## Selection by maximum gap near the Fermi level among nitrogen-doped crystals

The task is to find which of 10 nitrogen-doped crystals has a maximum gap near the Fermi level of 2.943 eV, within 0.050 eV. The maximum gap near the Fermi level is calculated for one candidate at a time with r2SCAN in the unnamed plane-wave code. For each candidate, the change in volume per atom is available from earlier work and is summarised here.

| candidate | crystal structure | defect | change in volume (%) |
|---|---|---|---|
| CdSnO3 | R-3 | N-doped, cell of 40 atoms | 0.5 |
| WMoO6 | P4mm | N-doped, cell of 32 atoms | 0.3 |
| TaNbO5 | Pm | N-doped, cell of 28 atoms | 0.1 |
| Zr2HfTiO8 | P2 | N-doped, cell of 48 atoms | 0.5 |
| NaLiNb2O6 | R3 | N-doped, cell of 40 atoms | 0.5 |
| KNbO3 | Amm2 | N-doped, cell of 40 atoms | 0.6 |
| CdSiP2 | I-42d | N-doped, cell of 32 atoms | -3.3 |
| Mg2ZnO3 | P-3m1 | N-doped, cell of 24 atoms | 0.7 |
| AlGa7As8 | Pm | N-doped, cell of 32 atoms | -4.1 |
| MgZnGe2O6 | R3 | N-doped, cell of 40 atoms | 0.6 |

Earlier results for nitrogen-doped crystals show that those with a larger change in volume per atom mostly have a larger maximum gap near the Fermi level. This trend guides the choice of candidates here.

Starting with N-doped CdSnO3, the result was 1.318 eV. Too low. Following the rule of thumb, N-doped Mg2ZnO3 was chosen next for its larger change in volume per atom of 0.7 %, and it gave 2.972 eV. This identifies the crystal in question, and no further candidates were examined.